Task: among 12 crystals of space group Amm2, identify one whose maximum zone-centre phonon frequency without LO shift is 175.08 cm⁻¹ to within 30.00 cm⁻¹. The maximum zone-centre phonon frequency without LO shift is obtained with MACE-MPA-0 calculations in MACE 0.3.16, one crystal at a time.

For reference, earlier calculations provide the volume per atom of every candidate:

```
candidate,volume per atom (Å³)
CoAgC2,10.659
NiPt2Ge2,15.435
KLaZr2O6,14.743
BaCu2PbO4,16.184
KYHf2Te6,36.934
NiCu4AgSn2,15.023
ZrTiFe2H2,10.389
ScNb2VB4,11.078
Fe3CoNi2B6,7.816
Si5Pb3,27.593
Ta3Nb3Si4,15.442
Ti2Mo2Si5Ge3,14.243
```

For crystals of space group Amm2, earlier results show the maximum zone-centre phonon frequency without LO shift is mostly lower where the volume per atom is larger. That points the way.

We begin with CoAgC2, which gives 822.52 cm⁻¹. Too high. We therefore take Si5Pb3, whose volume per atom is larger (27.593 Å³), and obtain 403.34 cm⁻¹. From the last two results, a straight line places the target at about 36.814 Å³ in volume per atom. We take KYHf2Te6 (36.934 Å³) and obtain 160.42 cm⁻¹. That is close enough to the target, so this crystal is the answer.